The aim is to determine the share of S replaced by Se at which the lattice parameter a of PbS (rock salt) reaches 6.01 Å to within 0.01 Å. The question is addressed through calculations with PBEsol in Quantum ESPRESSO 7.5. Runs were possible at 0, 25, 50, 75 and 100 % only, and the discussion below is confined to these settings.

At 0 %, the initial calculation yields a value of 5.90 Å. The value obtained at the extreme setting used first is too low. This leaves only the settings on one side to be examined, beginning with 25 %, for which the calculation gives 5.96 Å. Drawing a straight line through the two most recent results, the target would be met at approximately 46 %. The calculation is therefore made at 50 %, the nearest available setting, and gives 6.01 Å. The deviation from the target is within the tolerance. The search is accordingly complete after three runs.